Tuning the uniaxial stress of Pd3P2S8 (P-3m1) through the strain along [1-100] under uniaxial stress

The question was at which strain along [1-100] under uniaxial stress the uniaxial stress of Pd3P2S8 (P-3m1) reached -0.3 GPa, within 0.1 GPa. We answered it with PBE+D3(BJ) calculations in VASP. Runs were possible only at -3, -1.5, +1.5 and +3 %.

A first run at -3 % came out at -0.6 GPa.

More stretching needs more tensile stress. The value so far was too low, so this fixed the side to search. We ran -1.5 % and obtained -0.3 GPa.

The target was -0.3 GPa, and this result fell within the tolerance. The search ended.